# Density of BaZrO3 (cubic perovskite) as a function of pressure

The target is a density of 6.462 g/cm³ for BaZrO3 (cubic perovskite), within 0.008 g/cm³. I varied the pressure and calculated each setting with LDA in Quantum ESPRESSO 7.5. The runs are limited to 0, 1.5, 3 and 4.5 GPa.

At 0 GPa, the first result is 6.409 g/cm³.

The current value is too low. The relevant fact here is that pressure raises the density. Following it, the next setting is 3 GPa. That run gives 6.516 g/cm³.

The linear estimate from the last two runs is about 1.5 GPa. I used 1.5 GPa, the closest setting, and got 6.464 g/cm³.

That is close enough to the target of 6.462 g/cm³, and I stopped there.